## Setting the thickness of a hydrogen-capped film with (11-20) faces to reach a target band gap in Ge (P6_3/mmc)

We sought the thickness of a hydrogen-capped film with (11-20) faces at which the band gap of Ge (P6_3/mmc) reaches 1.3 eV, within 0.1 eV. The band gap was calculated with r2SCAN in GPAW. Only 4, 6, 8 and 10 Å are available as settings for the runs.

The run at 6 Å gives 2.3 eV.

This is too high. To find the direction, we made a second run at 8 Å, which gives 1.7 eV.

The step was in the right direction but too short. A run at 10 Å gives 1.3 eV.

This lies within the tolerance, which ends the search after three runs.